## Share of P replaced by As and the volume per atom of Fe3NiP2 (Pmn2_1)

The aim of this series of runs is to find the share of P replaced by As at which the volume per atom of Fe3NiP2 (Pmn2_1) reaches 11.89 Å³, within 0.07 Å³. Each run is a PBEsol calculation in VASP. Runs can be carried out at 0, 25, 50, 75 and 100 % and at no other settings.

At 75 %, the starting point, the calculation yields 11.58 Å³. This is too low, and a single run does not show which way to move, so a second run is made at 50 %, which gives 11.26 Å³.

According to a linear estimate based on the last two runs, the target is reached at about 99 %. The nearest available setting is 100 %, where the result is 11.90 Å³. The result falls within the tolerance around the target 11.89 Å³, which ended the search after three runs.